## Screening crystals that contain gallium for a given bulk modulus

The aim is to find, among 9 crystals that contain gallium, one whose bulk modulus equals 74 GPa within 1 GPa. Candidates are calculated one at a time with PBE+D3, using VASP 6.6.1.

Values of volume per atom for all candidates, known from earlier calculations, are collected in the table below.

```
candidate           volume per atom (Å³)
CaLiGaAs2 (P3m1)                  21.090
GaSb (zinc blende)                29.378
GaAs (zinc blende)                23.251
GaAs (wurtzite)                   23.226
GaAs (rock salt)                  19.134
GaAs (NiAs type)                  19.295
GaInCu2O4 (P-3m1)                 12.620
GaInSb2 (P-4m2)                   32.399
GaInAs2 (P-4m2)                   26.012
```

Earlier results for crystals that contain gallium show that those with a larger volume per atom mostly have a lower bulk modulus. This guides the choice of candidates.

For GaAs (NiAs type), the first candidate, the bulk modulus comes out as 72 GPa. This is below the target, so a crystal with a smaller volume per atom is next: GaAs (rock salt), with 19.134 Å³. It gives 74 GPa. This crystal is therefore the one sought, found after two runs.